**Searching crystals of 5 elements for a wanted band gap**

Which of 13 crystals of 5 elements has a band gap of 1.77 eV, within 0.09 eV? We calculate the band gap with PBE in Quantum ESPRESSO 7.5, one candidate at a time. The table below lists the formation energy of every candidate, taken from earlier calculations.

| candidate | structure | formation energy (eV/atom) |
|---|---|---|
| CsRbInAgCl6 | F-43m | -1.411 |
| La4MnFeRu2Si4 | I-42m | -0.642 |
| BaSrCa2Nb4O12 | I4mm | -2.789 |
| SrZrTiSnO6 | F-43m | -2.730 |
| YScAlInN4 | Pmm2 | -0.940 |
| Li2Ag2Sn2Sb3As | Fmm2 | -0.161 |
| ScAl4GaIn2N8 | Cm | -0.842 |
| YAl2Ga4AsN8 | I-4m2 | -0.484 |
| Ti3Co2NiSiGe2 | Pm | -0.654 |
| CuAg2TeS3Br | Cm | -0.148 |
| CrFeCoMo3B4 | Pm | -0.411 |
| AlGa4Sb2As2P | Cm | -0.280 |
| ZrHfTiGeO8 | P2 | -2.824 |

Earlier results for crystals of 5 elements show that those with a higher formation energy mostly have a smaller band gap, and this guides the choice of the next candidate.

The search starts with Li2Ag2Sn2Sb3As, whose band gap comes out as 0.00 eV.

The result lies below the target. We therefore turn to CsRbInAgCl6, whose formation energy of -1.411 eV/atom is lower, and obtain 1.00 eV.

Since the value is too low, we choose SrZrTiSnO6, with a lower formation energy of -2.730 eV/atom. The calculation gives 2.34 eV.

The search ends here without a match. The results so far, together with the rule that guides the search, place the wanted crystal at a formation energy between -2.730 eV/atom and -1.411 eV/atom, but none of the untried candidates falls in that range. The closest result is that of SrZrTiSnO6, at 2.34 eV.